The share of Cu replaced by Zn at which AlCu (C2/m) reaches the target lattice parameter a

For AlCu (C2/m), the lattice parameter a is to be brought to 12.039 Å, within 0.006 Å, by varying the share of Cu replaced by Zn. Calculations with r2SCAN in VASP supply the values. No setting other than 0, 6.67, 10 and 20 % is available for a run.

Run one is made at 6.67 % and gives 11.988 Å. Since the value is too low and one run cannot indicate the direction, 20 % is tried next and gives 12.080 Å. A straight line through the last two runs reaches the target at about 14.1 %. The nearest available setting is 10 %, which gives 12.039 Å. The search ends here, after three runs. The result is within the tolerance.